We search for the pressure that sets the volume per atom of MgF2 (fluorite) to 8.91 Å³ within 0.05 Å³. Each run uses r2SCAN in the unnamed code. Calculations are available only at 0, 4, 8 and 16 GPa.

We start at 4 GPa. This gives 9.64 Å³. The result to date is too high. The next step follows from the fact that pressure lowers the volume per atom. Setting 16 GPa gives 8.94 Å³. The target is met at 16 GPa, with 8.94 Å³. The search used two runs in total.